## Matching a target longitudinal speed of sound within crystals that contain cobalt

Among 14 crystals that contain cobalt, we look for a longitudinal speed of sound of 5.6 km/s, within 0.1 km/s, by computing one candidate at a time with PET-OMat-S in UPET. The table below lists the mean atomic mass, which we know in advance for all candidates.

```
candidate      structure  mean atomic mass (u)
CoCu3               Cmmm                  62.4
Fe5CoNi4            C2/m                  57.3
Ti2Al5Co          P4/mmm                  36.2
Al3CoNiRh           Immm                  50.2
CoNiPdPt            P4mm                 104.8
CoAuSn2               R3                 123.3
Co5AuSn6           P-3m1                 100.3
VCo3NiMo              C2                  63.7
FeCoRuGe            P3m1                  72.1
AlCo6Mo           P4/mmm                  59.6
AlCoCu              I4mm                  49.8
Al4CoNi             R-3m                  37.6
MnFeCo2Ni2Pt2       P4mm                  92.0
NbAl2Co            I-4m2                  51.5
```

The choice of candidates follows a trend seen in earlier results for crystals that contain cobalt. In these, a higher mean atomic mass usually comes with a lower longitudinal speed of sound.

The search begins with NbAl2Co, which yields 5.8 km/s. To bring the value down, we move to Fe5CoNi4, which has a higher mean atomic mass (57.3 u). Its result is 5.5 km/s. This makes it the crystal sought, and the search stops here.